Here is the question. Which of these 9 films with (110) faces that contain nitrogen has an electron affinity of 4.91 eV, within 0.08 eV? We calculate the electron affinity one candidate at a time, with PBE0@PBE in GPAW. The atoms were not relaxed in these runs. That step had been done before, with PBEsol. Earlier calculations already give the band gap for each candidate. The table shows them.

```
candidate	crystal structure	film	band gap (eV)
GaN(110)	zinc blende	8.0 Å	3.5
AlN(110)	–	9 Å, Al at the surface	3.0
InAlN2(110)	I-42d	10.0 Å	2.8
Ga5In2N7(110)	–	11 Å, In at the surface	1.9
In2PN(110)	–	8 Å, N at the surface	0.8
Al2GaN3(110)	–	9 Å, Ga at the surface	2.2
Ga5B2N7(110)	–	11 Å, B at the surface	3.3
MgSiN2(110)	I-42d	8.1 Å	4.6
In2AsN(110)	–	9 Å, N at the surface	0.7
```

For films with (110) faces that contain nitrogen, a larger band gap mostly goes with a smaller electron affinity. That is what earlier results show. So it guides which candidate we pick.

First up is GaN(110), which gives 3.55 eV. The result is too low, so the next band gap should be smaller. Ga5In2N7(110) has 1.9 eV. It gives 3.93 eV. The value is below the target. Next comes a crystal with a smaller band gap: In2AsN(110), at 0.7 eV. Its result is 4.92 eV. This is close enough to 4.91 eV. So this crystal is the one we wanted.